We looked for a crystal among 9 crystals that contain yttrium whose Debye temperature is 503 K, with a tolerance of 10 K. Each candidate was calculated in turn with MACE-MPA-0 in MACE.

For each candidate, the mean nearest-neighbour distance is known from previous calculations:

| candidate | structure | mean nearest-neighbour distance (Å) |
|---|---|---|
| YSc4GaN6 | P2/c | 2.2225 |
| SrY4PbO8 | Amm2 | 2.2958 |
| Y2AlGa2N5 | R-3m | 2.2099 |
| YScSb | P4/nmm | 3.0921 |
| YAl6InO12 | P1 | 1.8377 |
| YSc2InN4 | P2/m | 2.2931 |
| LaY3Si6N8O6 | Cm | 1.8101 |
| LaYTa2O8 | P2 | 2.0061 |
| YNi3 | Cu3Au type | 2.7380 |

Among crystals that contain yttrium, earlier results show that a lower Debye temperature is mostly found where the mean nearest-neighbour distance is larger. This guided our choice.

First we calculated LaYTa2O8: 390 K. Since this is too low, the next candidate should have a smaller mean nearest-neighbour distance. We chose LaY3Si6N8O6 (1.8101 Å) and got 648 K. Drawing a straight line through the two latest results, we expect the target near a mean nearest-neighbour distance of 1.9203 Å. The closest remaining candidate is YAl6InO12 at 1.8377 Å, which gives 609 K. That is where we had to stop. Our results and the search rule point to a mean nearest-neighbour distance somewhere between 1.8377 Å and 2.0061 Å, and none of the candidates left on the list sits in that range. YAl6InO12 came closest, with 609 K.